### Ce2HfO6 (Immm): the strain along [100] under uniaxial stress required for a given volume per atom

The question was at which strain along [100] under uniaxial stress the volume per atom of Ce2HfO6 (Immm) reaches 12.688 Å³, within 0.006 Å³. It was answered by calculations with PET-OMat-S in UPET. Only 0, +1, +2 and +3 % are available as settings for these runs.

A first run was made at 0 % and gave 12.646 Å³.

Because the result so far was too low and stretching a crystal usually gives it more volume, +2 % was chosen next. It gave 12.727 Å³.

The last two runs, joined by a straight line, reach the target at about +1.0 %. The run at +1 %, the nearest available setting, gave 12.685 Å³.

This agrees with the target of 12.688 Å³ within the tolerance. In total, three runs were made.